**Crystals that contain titanium screened for a target elastic constant C44**

This entry records the search for a crystal, among 11 crystals that contain titanium, with an elastic constant C44 of 91 GPa, within 4 GPa. The elastic constant C44 is calculated with PBE in VASP 6.6.1, one candidate at a time.

Previous calculations give the following values of the volume per atom for the candidates.

\begin{tabular}{lr}
\hline
candidate & volume per atom (Å³) \\
\hline
TiSi4C5 (I-4m2) & 11.04 \\
Ba2ZrTiO6 (P4/mmm) & 14.04 \\
TiSi (rock salt) & 16.50 \\
TiGeO3 (cubic perovskite) & 11.71 \\
TiCrN2 (P4/mmm) & 9.26 \\
TiAl3 (I4/mmm) & 15.93 \\
TiAlWMo (F-43m) & 15.74 \\
ZrTiN2 (P4/mmm) & 11.02 \\
TiAg3 (Cu3Au type) & 18.05 \\
CaTiSeO2 (P4/mmm) & 16.16 \\
Ti2CN (P4/mmm) & 9.86 \\
\hline
\end{tabular}

Previous results for crystals that contain titanium suggest that the elastic constant C44 is mostly lower when the volume per atom is larger, and the candidates are chosen accordingly.

1. ZrTiN2 is taken as the starting candidate, and its elastic constant C44 is found to be 135 GPa.
2. That is too high, so the next candidate has a larger volume per atom: Ba2ZrTiO6, at 14.04 Å³. It gives 98 GPa.
3. With the value too high, TiAlWMo is chosen next for its larger volume per atom of 15.74 Å³. The calculation returns 96 GPa.
4. Too high, so TiAl3 is tried next, with a larger volume per atom of 15.93 Å³. Its result is 92 GPa.

This crystal therefore meets the target of 91 GPa within the tolerance and is the one sought.